## The ionisation energy of films with (001) faces and the selection of a candidate

Calculations with HSE06@PBE in GPAW 26.7.0 are used, one candidate at a time, to find which of 11 films with (001) faces has an ionisation energy of 5.4 eV to within 0.2 eV. The crystal structures had been relaxed beforehand with PBEsol. Values of the band gap, known from earlier calculations, are collected below for all candidates.

```
candidate,crystal structure,film,band gap (eV)
RuP4(001),P-1,18.6 Å,1.13
Ca3AsN(001),Pnma,6.6 Å,1.13
RbAuTe(001),Pmma,14.4 Å,1.46
WPbO4(001),I4_1/a,11.9 Å,4.27
NaBr(001),rock salt,11.8 Å,5.39
Ta3N5(001),Cmcm,10.2 Å,2.39
RbCl(001),rock salt,16.3 Å,6.09
LiInO2(001),I4_1/amd,4.6 Å,1.96
MgGeO3(001),C2/c,7.6 Å,3.68
Na3PS4(001),–,"14 Å, S at the surface",3.56
BiPO4(001),Cmcm,14.4 Å,5.33
```

Within films with (001) faces, earlier results show that the ionisation energy is mostly higher where the band gap is larger. This tendency guides the selection.

With RbAuTe(001) as the first candidate, the result is 3.9 eV.

Too low a result points to a larger band gap, and Na3PS4(001), at 3.56 eV, is calculated next, yielding 6.5 eV.

According to a linear estimate from the last two results, the target lies at a band gap of about 2.67 eV. Among those left, Ta3N5(001) is nearest (2.39 eV) and gives 5.4 eV.

Here the tolerance is met, and this crystal is the one that was looked for.